This search aims to find which of 11 crystals that contain silicon reaches a heat capacity at 300 K of 22.31 J/(K·mol of atoms), to within 0.30 J/(K·mol of atoms). The calculations use PBEsol in VASP, one crystal after another. Each candidate's mean nearest-neighbour distance has been calculated before, and those values are collected below.

```
candidate              mean nearest-neighbour distance (Å)
ZrPtSi (Pnma)                                        2.564
Sc2Si2O7 (C2/m)                                      1.715
WSiGe (I4mm)                                         2.629
HfNi2Si2 (I4/mmm)                                    2.365
TiSi3C4 (P3m1)                                       1.901
HfPtSi (half-Heusler)                                2.614
ZrPdSi (Pnma)                                        2.560
ZrNiSi (Pnma)                                        2.459
CaCu2Si2 (I4/mmm)                                    2.510
LaCo2Si2 (I4/mmm)                                    2.436
TiPdSi (Pnma)                                        2.471
```

For crystals that contain silicon, previous calculations show that those with a larger mean nearest-neighbour distance usually also have a higher heat capacity at 300 K, and the search makes use of this trend.

The calculation begins with ZrPdSi and returns 22.80 J/(K·mol of atoms). The value lies above the target. A smaller mean nearest-neighbour distance is needed, and CaCu2Si2, with 2.510 Å, gives 23.21 J/(K·mol of atoms). The result for CaCu2Si2 moved away from the target, against the rule of thumb, so the mean nearest-neighbour distance is evidently not all that counts. The search goes on. Being too high, the result points towards a smaller mean nearest-neighbour distance, so LaCo2Si2 is tried next. Its mean nearest-neighbour distance is 2.436 Å, and it yields 22.87 J/(K·mol of atoms). A linear estimate places the target at a mean nearest-neighbour distance of around 2.314 Å, so the next candidate is HfNi2Si2, whose mean nearest-neighbour distance is 2.365 Å. It gives 22.31 J/(K·mol of atoms). The result sits close enough to the target to settle the matter, and the search ends with this crystal after four runs.